Which of the crystals that contain platinum has the wanted maximum atomic spin moment

Which of 13 crystals that contain platinum has a maximum atomic spin moment of 3.2 μB, within 0.1 μB? We calculate the maximum atomic spin moment with PBEsol in Quantum ESPRESSO, one candidate at a time.

The following table collects the mean nearest-neighbour distance of the candidates, as earlier calculations give it.

```json
[
  {"candidate": "VNiPt", "structure": "P4/nmm", "mean nearest-neighbour distance (Å)": 2.39},
  {"candidate": "FeNiPt2", "structure": "P4/mmm", "mean nearest-neighbour distance (Å)": 2.63},
  {"candidate": "NiPt", "structure": "WC type", "mean nearest-neighbour distance (Å)": 2.60},
  {"candidate": "AlCoPt2", "structure": "R3m", "mean nearest-neighbour distance (Å)": 2.52},
  {"candidate": "Cr3PtTe3Se", "structure": "P3m1", "mean nearest-neighbour distance (Å)": 2.70},
  {"candidate": "MnCoNiPt", "structure": "Pmmm", "mean nearest-neighbour distance (Å)": 2.54},
  {"candidate": "CoNiPt2", "structure": "I-4m2", "mean nearest-neighbour distance (Å)": 2.61},
  {"candidate": "Co3PdPt3", "structure": "R3", "mean nearest-neighbour distance (Å)": 2.59},
  {"candidate": "Fe3Ni3Pt2", "structure": "P4mm", "mean nearest-neighbour distance (Å)": 2.54},
  {"candidate": "NiPt2RuSi4", "structure": "Pm", "mean nearest-neighbour distance (Å)": 2.38},
  {"candidate": "Mn2Co5Pt", "structure": "P4/mmm", "mean nearest-neighbour distance (Å)": 2.42},
  {"candidate": "AlCoNiPt", "structure": "P4mm", "mean nearest-neighbour distance (Å)": 2.47},
  {"candidate": "Fe2CoPt", "structure": "P-6m2", "mean nearest-neighbour distance (Å)": 2.50}
]
```

Among crystals that contain platinum, a larger mean nearest-neighbour distance mostly goes with a larger maximum atomic spin moment, as earlier results show. The search uses this to choose its candidates. Starting with Co3PdPt3, we find a maximum atomic spin moment of 2.0 μB. A larger mean nearest-neighbour distance should raise the value, so we try Cr3PtTe3Se (2.70 Å) and find 3.2 μB. Cr3PtTe3Se reaches 3.2 μB, close enough to 3.2 μB, and so ends the search after two runs.